Calculations with r2SCAN in the unnamed code are used to locate the biaxial strain in the (001) plane at which Ta2W3Si8Ge2 (Fmm2) has a volume per atom of 14.590 Å³, within 0.040 Å³. Calculations are available only at 0, +1, +2 and +3 %.

A first calculation at 0 % yields 14.148 Å³. It is known that stretching a crystal usually gives it more volume. Given a result that is too low, the search continued with +2 %, which gave 14.615 Å³. This satisfies the tolerance around the target 14.590 Å³, and the search concludes after two runs.